Determination of the biaxial strain in the (0001) plane at which MgGeN2 (P3m1) attains a prescribed minimum direct gap

The biaxial strain in the (0001) plane at which the minimum direct gap of MgGeN2 (P3m1) reaches 1.12 eV, within 0.01 eV, is determined from calculations with HSE03 in VASP 6.6.1. Prior to these calculations, all structures had been relaxed with PBE. The set of settings for which runs are possible is limited to -1, -0.5, 0, +0.5 and +1 %.

The search is started at 0 %, which yields 1.00 eV. A second run is required because the first value lies below the target and a single point does not indicate the direction. At -0.5 %, 1.06 eV is obtained. The straight line through the two latest values crosses the target at roughly -1.00 %. Accordingly, -1 % is chosen as the nearest available setting, and 1.12 eV is obtained. The target value, 1.12 eV, is thus reached within the tolerance, and the search was stopped.